## SnO2 (I4_1/amd): the biaxial strain in the (001) plane that gives a wanted band gap

Using the unnamed code and PBEsol, we sought the biaxial strain in the (001) plane at which the band gap of SnO2 (I4_1/amd) comes to 1.46 eV, with a tolerance of 0.01 eV. The possible settings are -1.2, 0, +1.2 and +2.4 %, and no others.

First result: 1.53 eV, at 0 %.

That is too high, and one run does not show which way to go, so a second run follows at +2.4 %. It gives 1.40 eV.

A straight line through the last two runs reaches the target near +1.3 %. The nearest available setting, +1.2 %, gives 1.46 eV.

That matches 1.46 eV within tolerance, so the search stops here, after three runs.